Candidates: 14 crystals that contain sulfur. Target formation energy -0.93 eV/atom ± 0.06 eV/atom. One calculation per candidate, LDA, VASP.

Listed below: candidates and mean atomic mass (known beforehand).

| candidate | mean atomic mass (u) |
|---|---|
| Bi2TeSeS (R3m) | 131.3 |
| ZnHgSeS (P4/mmm) | 94.3 |
| Cs2MnS2 (Ibam) | 77.0 |
| YNbSiGeS8 (I-4m2) | 44.9 |
| GaInS3 (R3c) | 56.1 |
| Tl2SnBiAsS6 (P3) | 91.2 |
| CaMoS2Cl (I-4m2) | 47.1 |
| Zr2TeSO2 (P2_1) | 62.4 |
| ZnCd3Se2S2 (Cmm2) | 78.1 |
| Y4AsPS3 (P-6m2) | 62.0 |
| Hg8Te4Se3S (P3m1) | 149.0 |
| SiSeS (Pc) | 46.4 |
| Pt3GeS4 (Pmmm) | 98.3 |
| TlS (I4/mcm) | 118.2 |

Earlier results for crystals that contain sulfur show that a higher mean atomic mass mostly goes with a higher formation energy. This guides the choice of candidates here. Start with Bi2TeSeS: -0.30 eV/atom. Too high, so the search moves to a lower mean atomic mass. Pt3GeS4, with 98.3 u, gives -0.37 eV/atom. Above target, so lower mean atomic mass next: Cs2MnS2, mean atomic mass 77.0 u, gives -0.95 eV/atom. Accepted as the crystal looked for. Total: three runs.